Locating the biaxial strain in the (001) plane that yields a desired minimum direct gap for AlGaIn2P4 (P-4m2)

We determine the biaxial strain in the (001) plane at which AlGaIn2P4 (P-4m2) attains a minimum direct gap of 2.055 eV to within 0.005 eV, using HSE06@PBE in GPAW 26.7.0. The crystal structures were relaxed beforehand with r2SCAN. No setting other than -1, -0.5, 0, +0.5 and +1 % can be sampled.

The first run, at +1 %, gives 2.005 eV. The first run used a setting at one end of the available range and gave a value below the target, so only settings on one side remain. The next run, at +0.5 %, gives 2.030 eV. A straight line through the last two runs reaches the target at about 0.00 %. The nearest available setting, 0 %, gives 2.054 eV. This lies within the tolerance, and the search ends after three runs.